### Volume per atom of CdTe (wurtzite) as a function of biaxial strain in the (0001) plane

Question: at which biaxial strain in the (0001) plane does the volume per atom of CdTe (wurtzite) reach 36.000 Å³, within 0.060 Å³? Calculations with SevenNet-0 in SevenNet 0.13.0 answer it. Runs can be made only at -3, -2, -1 and 0 %. Settings in between cannot be run.

Start at 0 %. Result: 36.430 Å³. Because stretching a crystal usually gives it more volume and the current value is too high, the next setting to try is −1 %. This yields 36.029 Å³. That meets the tolerance, and the search stops after two runs.